**Pressure needed for a chosen density in PbTe (rock salt)**

For PbTe (rock salt), we look for the pressure that brings the density to 8.67 g/cm³, to within 0.02 g/cm³, using PET-OMAD-S calculations in UPET. Runs can be done only at 0, 0.5, 1, 1.5 and 2 GPa, and at no other settings.

At 0 GPa, the first result is 8.32 g/cm³. So far the result is too low, and pressure raises the density. That points to 1 GPa, and the run there gives 8.51 g/cm³. The last two runs, joined by a straight line, suggest about 1.84 GPa. At 2 GPa, the nearest setting on offer, the result is 8.67 g/cm³. This is close enough to 8.67 g/cm³, and the search ends.

Here are all the runs from above, in the order they were carried out.

| pressure (GPa) | density (g/cm³) |
|---|---|
| 0 | 8.32 |
| 1 | 8.51 |
| 2 | 8.67 |